The task here is to pick out, from 11 crystals of space group Cmcm, one with a minimum direct gap of 5.677 eV to within 0.100 eV. The minimum direct gap is calculated one crystal after another, using mBJ in VASP. All structures come from an earlier relaxation with PBE.

The mean atomic mass is already known for each candidate:

| candidate | mean atomic mass (u) |
|---|---|
| Y3TaO7 | 50.88 |
| Y2ZrO5 | 43.63 |
| MgMn2Se3 | 61.85 |
| Na2AuP | 68.48 |
| K2CuSb | 65.88 |
| SrCuBiO3 | 68.02 |
| TaSbO5 | 54.67 |
| K2AgSb | 76.96 |
| WO3 | 57.96 |
| KAuO2 | 67.02 |
| K2LiSb | 51.72 |

Earlier results for crystals of space group Cmcm show that those with a higher mean atomic mass mostly have a smaller minimum direct gap. That guides which candidate to try.

WO3 goes first and comes out at 2.321 eV.

That's too low, so next is a crystal with a lower mean atomic mass: Y3TaO7, at 50.88 u. It gives 4.775 eV.

Too low. Going to a lower mean atomic mass, I picked Y2ZrO5 (43.63 u), which gives 5.672 eV.

This crystal fits the target of 5.677 eV. The search ends here.